We ask at which biaxial strain in the (001) plane the band gap of NbAlO4 (Cmmm) reaches 3.023 eV, within 0.010 eV, and answer this with calculations using G0W0@PBEsol in VASP 6.6.1. We take the geometries from an earlier relaxation with PBE. Runs are available at -1, 0, +1 and +2 % and at no other settings.

We begin at 0 % and obtain 2.994 eV. The first value is too low, but the way up is not yet clear. A run at +2 % gives 2.905 eV.

From the last two runs, a linear estimate gives about -0.7 %. The nearest setting we can use is -1 %, which yields 3.055 eV. Neither -1 % nor 0 % brings the result within the tolerance, although the target of 3.023 eV lies between their values. The search therefore reports 0 % as the closest, with 2.994 eV, and estimates from a straight line between the two that the target lies at about -0.5 %.